### The mean nearest-neighbour distance of KIr4O8 (I4/m) as a function of biaxial strain in the (001) plane, and where it meets the target

To see at which biaxial strain in the (001) plane KIr4O8 (I4/m) attains a mean nearest-neighbour distance of 2.061 Å, within 0.001 Å, we run a sequence of calculations with PBE in VASP 6.6.1. It is worth stating the constraint explicitly: the only settings available for runs are -3, -2, -1 and 0 %.

We begin at 0 % and obtain 2.078 Å. The value so far is too high. Since stretching a crystal usually moves its atoms apart, the next setting should lie on the side this indicates, and so we take -2 %, which gives 2.061 Å. This result is within the tolerance, so the search is finished.